The question here concerns Ca4ZnO5 (I4/mmm): what strain along [001] under uniaxial stress brings its band gap to 2.71 eV, give or take 0.02 eV? Calculations with PBE, carried out in SIESTA, provide the answer. In answering it, we can draw only on calculations at -3, -1.5, 0, +1.5 and +3 %, the settings at which runs are possible.

A first calculation at 0 % returns 2.58 eV. The result is too low, but a single run leaves the direction open. A second calculation at +1.5 % gives 2.48 eV. The linear estimate based on the two most recent runs is about -1.9 %. Since -1.5 % is the nearest setting available, we calculate there and find 2.68 eV. The direction was correct but the step not large enough, so we continue to -3 %, which gives 2.76 eV. The search ends without a suitable setting. The results for the neighbouring settings -3 % and -1.5 % lie on either side of the target of 2.71 eV, but neither falls within the tolerance. The closer of the two is -1.5 %, with 2.68 eV, and a straight line between the two results would reach the target at about -2.1 %.